**Search over strain along [001] under uniaxial stress for a target minimum direct gap in SrCaZr2O6 (I-42m)**

The question was at which strain along [001] under uniaxial stress the minimum direct gap of SrCaZr2O6 (I-42m) reaches 3.619 eV, within 0.007 eV. We answered it with LDA calculations in SIESTA 5.4.2. The structures used here had been relaxed beforehand with PBEsol. The possible settings were -2, -1, 0, +1 and +2 %, and runs were restricted to these.

Starting at 0 %, we obtained 3.679 eV. Too high. With only one point the direction was unclear, so we ran a second calculation at −2 %, which gave 3.751 eV. From a linear estimate through the last two runs, the target lay at about +1.7 %. We ran the nearest available setting, +2 %, and got 3.620 eV. It lay within the tolerance, and the search stopped there.